Here we search 10 crystals of space group Cmc2_1 for a density of 11.174 g/cm³ within 0.300 g/cm³. We run PBE calculations in GPAW, one candidate after the other. The mean atomic mass of all candidates is known beforehand and is given in the table.

| candidate | mean atomic mass (u) |
|---|---|
| SiAs2O5 | 32.24 |
| CaMgF4 | 23.40 |
| PdPt2Se3 | 122.25 |
| Ga3AsP2 | 57.67 |
| SrMgF4 | 31.32 |
| PdPt2S3 | 98.79 |
| Al2InAs3 | 65.59 |
| PdPt2Te3 | 146.56 |
| HfGeTe4 | 126.92 |
| Si5Sn | 43.19 |

Among crystals of space group Cmc2_1, a higher mean atomic mass has mostly gone with a higher density in earlier results. This tells us where to look first. We start with PdPt2S3. Its density is 8.934 g/cm³. Since we are below the target, we move to a higher mean atomic mass. The candidate is HfGeTe4 (126.92 u), and it gives 6.695 g/cm³. The result for HfGeTe4 moved away from the target, against the rule of thumb. So mean atomic mass is not all that counts, and we carry on with the search. To bring the result up, we pick a crystal with a higher mean atomic mass, namely PdPt2Te3 at 146.56 u. The calculation gives 10.994 g/cm³. That is within the tolerance, so this crystal is the one we wanted.